**Which of the crystals that contain beryllium has the required band gap?**

Here we search 11 crystals that contain beryllium for a band gap of 2.999 eV, allowing 0.100 eV either way. Every calculation is an LDA (VWN) run in FLEUR, made for one candidate before moving on. The crystal structures had been relaxed beforehand with PBE.

For every candidate the mean atomic mass is known beforehand, as listed here.

```
candidate           mean atomic mass (u)
BeNi (CsCl type)                   33.85
BeS (zinc blende)                  20.54
BeSe (P4_2/mnm)                    43.99
BeSe (wurtzite)                    43.99
ZnBeO2 (I-42d)                     26.60
ZnBe3O4 (Amm2)                     19.55
ZnBeS2 (I-42d)                     34.63
BeO (zinc blende)                  12.51
TiBeCdPb2 (P4/nmm)                116.74
HfBe5 (P6/mmm)                     37.26
CaTiBePb2 (P4/nmm)                102.27
```

In earlier results for crystals that contain beryllium, those with a higher mean atomic mass have mostly had a smaller band gap, so we choose candidates with this in mind.

Starting with ZnBe3O4, the calculation gives 3.482 eV.

The result is above the target. The next candidate should have a higher mean atomic mass, and ZnBeO2, at 26.60 u, gives 2.603 eV.

A straight line through the last two results puts the target at a mean atomic mass of about 23.42 u. Of the candidates left, BeS (20.54 u) comes nearest, and it gives 2.935 eV.

So this is the crystal we were seeking, and no further candidates need be examined.